# Biaxial strain in the (001) plane and the density of NiCu7 (Fm-3m)

Target: a density of 9.241 g/cm³ for NiCu7 (Fm-3m), within 0.008 g/cm³. Variable: biaxial strain in the (001) plane. Method: PBEsol in VASP. The set of possible settings is fixed. It consists of -1, 0, +1 and +2 %.

The search begins at 0 %, with a result of 9.338 g/cm³. Because stretching a crystal usually lowers its density and the current value is too high, the next setting to try is +2 %. This yields 9.239 g/cm³. The target was 9.241 g/cm³. This result is within the tolerance, so the search ends. Interpolation between the runs puts exactly 9.241 g/cm³ at about +1.96 %.